The aim is to find the pressure that brings the minimum direct gap of MgZn2SnO4 (C2/m) to 1.351 eV, to within 0.020 eV. Calculations use revPBE+U in VASP 6.6.1. Prior to these calculations, each structure was relaxed using r2SCAN. The available settings are 0, 4, 8 and 12 GPa, and runs are limited to these.

We start at 0 GPa and obtain 1.486 eV. Starting from an extreme setting left just one direction open once the first value proved too high. Next in line is 8 GPa, which yields 1.189 eV. A straight line through the last two runs reaches the target at about 3.6 GPa. The nearest available setting is 4 GPa, which gives 1.351 eV. This lies within the tolerance of the target, so the search ends after three runs.